Reaching a wanted minimum direct gap in AlGa2N3 (Cm) by adjusting the biaxial strain in the (100) plane

For AlGa2N3 (Cm), we look for the biaxial strain in the (100) plane that brings the minimum direct gap to 3.853 eV, allowing a deviation of 0.008 eV, and we do so by running HSE06@PBE calculations in GPAW. All crystal structures had first been relaxed with PBE, and the calculations were then carried out on those structures. In answering this, we are restricted to the settings at which a run can be made, namely -4.5, -3, -1.5 and 0 %.

We begin at 0 %, where the calculation yields 3.662 eV.

A value that is too low at an end of the range tells us which way to go, since settings exist on one side only. The next step is -3 %, and this run gives 3.830 eV.

That step moved the right way yet fell short, so the next run is at -4.5 %, further along, and it yields 3.851 eV.

That falls within the tolerance, so no further runs are needed, and the search is complete after three runs.